Using the unnamed code with PBEsol, we go through 12 crystals that contain hafnium, one at a time, to find a formation energy of -1.58 eV/atom within 0.05 eV/atom.

The table below lists the volume per atom for every candidate, taken from earlier calculations.

| candidate | volume per atom (Å³) |
|---|---|
| ZrHfSe4 (P-4m2) | 23.1 |
| HfTiSi2 (P2_1/m) | 15.7 |
| Hf4CoIr7 (C2/m) | 15.9 |
| MgHfO3 (I4/mcm) | 12.2 |
| HfNb2CN2 (I4/mmm) | 11.0 |
| HfMo2N (Cmmm) | 14.2 |
| HfGe2SnO6 (P4/mmm) | 13.2 |
| HfTi3N4 (C2/m) | 9.9 |
| ZrHf2N4 (R3m) | 13.1 |
| Hf2SiC (Pmc2_1) | 13.9 |
| Hf3Nb2CN4 (R-3m) | 11.2 |
| ZrHfTi3MoN6 (Cm) | 10.2 |

Earlier results for crystals that contain hafnium show that those with a larger volume per atom mostly have a higher formation energy. We use this to guide the choice.

We start with MgHfO3, whose formation energy comes out as -2.88 eV/atom. That is too low, so the next candidate should have a larger volume per atom: Hf4CoIr7, with 15.9 Å³. It gives -0.64 eV/atom. Drawing a straight line through the two latest results suggests a volume per atom of about 14.3 Å³. The closest remaining candidate is HfMo2N (14.2 Å³), which gives -0.52 eV/atom. Against expectation, HfMo2N ends up further from the target. The volume per atom is only part of the picture, and the search continues. With the result above the target, the next choice is ZrHf2N4, which has a smaller volume per atom of 13.1 Å³. Its result is -1.67 eV/atom. A linear estimate from the last two results points to a volume per atom near 13.2 Å³. Among those left, HfGe2SnO6 is closest with 13.2 Å³, and its result is -1.61 eV/atom. This crystal is the one we were looking for, and the search stops here.